## Matching a required band gap within a set of crystals of three elements

Among 10 crystals of three elements, a crystal with a band gap of 6.98 eV, within 0.20 eV, was sought. Candidates were calculated one after another using G0W0@PBE in VASP. These calculations started from structures that had already been relaxed with PBEsol.

Each candidate is listed below with its mean atomic mass, which was known before the search.

| candidate | structure | mean atomic mass (u) |
|---|---|---|
| NaLi5Bi2 | P3m1 | 59.46 |
| AlIn3P4 | P3m1 | 61.92 |
| HfSnO4 | Pmmn | 60.20 |
| HfSiO4 | I-4m2 | 45.10 |
| AlGaO3 | R-3 | 28.94 |
| SrMgS2 | R-3m | 44.01 |
| ZrHf3O8 | P-4m2 | 62.89 |
| ScAlO3 | R32 | 23.99 |
| KYS2 | R-3m | 48.03 |
| ZnCd2Te3 | P3m1 | 112.17 |

Candidates were picked using a trend seen in earlier results for crystals of three elements, where those with a higher mean atomic mass mostly showed a smaller band gap.

For the first candidate, KYS2, the calculated band gap was 3.74 eV. The value was too low. The search moved to a lower mean atomic mass with ScAlO3 (23.99 u), which gave 6.99 eV. This crystal was within the tolerance of the target, and the search ended after two runs.